We searched 12 crystals that contain molybdenum for a minimum direct gap of 1.39 eV within 0.03 eV, running PBE in GPAW 26.7.0 on one candidate at a time. The structures had been relaxed beforehand with rev-vdW-DF2. The known mean atomic mass of all candidates is given below.

| candidate | structure | mean atomic mass (u) |
|---|---|---|
| WMo3Se8 | Pmm2 | 92 |
| WMo3Te8 | Pmm2 | 124 |
| WMoSe4 | P-6m2 | 99 |
| WMoTe3S | Pmc2_1 | 116 |
| MoSiBr4N2 | Amm2 | 59 |
| Mo2Te3Se | P3m1 | 109 |
| Mo2Te3Se | P-6m2 | 109 |
| WMoSe3S | P3m1 | 91 |
| Mo4Te5Se3 | Pm | 105 |
| Mo2SeS3 | Cm | 61 |
| WMoTe4 | Pmma | 132 |
| WMoSe4 | P-3m1 | 99 |

Earlier results for crystals that contain molybdenum showed that those with a higher mean atomic mass mostly had a smaller minimum direct gap, and this guided the choice. We started with Mo4Te5Se3, which gave 0.86 eV. This was too low, so the next candidate had a lower mean atomic mass: Mo2SeS3, at 61 u. It gave 1.45 eV. Since the result was too high, we chose WMoSe3S, with a higher mean atomic mass of 91 u. It gave 0.94 eV. The results from three runs and the search rule narrowed the mean atomic mass of the wanted crystal to between 61 u and 91 u. No untried candidate fell inside those bounds, so the search ended without a find. The closest value obtained was 1.45 eV, for Mo2SeS3.